### Finding a given density of states near the Fermi level among films with (110) faces

Which of 10 films with (110) faces has a density of states near the Fermi level of 1.871 states/eV per atom, within 0.040 states/eV per atom? I calculated the density of states near the Fermi level for one candidate at a time, using r2SCAN in the unnamed code.

The mean nearest-neighbour distance for each candidate, from earlier calculations:

```
candidate	crystal structure	film	mean nearest-neighbour distance (Å)
Hf2Au(110)	–	9 Å, Au at the surface	2.8773
Zr2AsN(110)	P4/mmm	10.1 Å	2.2965
VO2(110)	P4_2/mnm	12.8 Å	1.8280
LiGaAu(110)	half-Heusler	19.1 Å	2.5743
Al3Ag(110)	P2/c	14.3 Å	2.7491
IrO2(110)	Pa-3	8.6 Å	1.9451
HfTi2CN2(110)	I4/mmm	6.6 Å	2.0956
Zr3AlIn2(110)	P4/mmm	4.4 Å	2.9654
NiSi2(110)	fluorite	11.4 Å	2.2931
CuSe(110)	zinc blende	9.6 Å	2.3220
```

In earlier results for films with (110) faces, the density of states near the Fermi level was mostly higher where the mean nearest-neighbour distance was larger. I took this as the guide for the search.

The search begins with VO2(110), whose density of states near the Fermi level is 0.291 states/eV per atom. That is too low, so the next candidate has a larger mean nearest-neighbour distance: Zr3AlIn2(110), at 2.9654 Å. It gives 1.886 states/eV per atom. So this crystal is the one that was wanted, and no further candidates need to be checked.